### Search over biaxial strain in the (001) plane for a set band gap in SnPb3Te4 (P4/mmm)

This brief seeks the biaxial strain in the (001) plane that brings the band gap of SnPb3Te4 (P4/mmm) to 0.63 eV within 0.01 eV, using r2SCAN in VASP. Structures come from an earlier relaxation with PBE. The available settings are limited to -2.4, -1.2, 0, +1.2 and +2.4 %.

The search starts at +1.2 %, which gives 0.67 eV.

This is too high, and one run does not show which way to move, so a second run is made at -1.2 %. It gives 0.55 eV.

Drawing a straight line through the last two results gives about +0.4 %, so the next run is at 0 %, the nearest setting. It gives 0.63 eV.

That is close enough to 0.63 eV, and the search finishes here.